### Reaching a chosen volume per atom in RuSb2 (Pnnm) by adjusting the biaxial strain in the (001) plane

The target is a volume per atom of 21.119 Å³ (within 0.060 Å³) for RuSb2 (Pnnm). Calculations with TPSS in VASP 6.6.1 locate the required biaxial strain in the (001) plane. The accessible settings are limited to -2, -1, 0, +1 and +2 %.

A first calculation at -2 % returns 20.787 Å³.

Because stretching a crystal usually gives it more volume, a result that is too low points to -1 % as the next setting. This run gives 21.082 Å³.

The result agrees with the target of 21.119 Å³ within the tolerance, and the search is complete.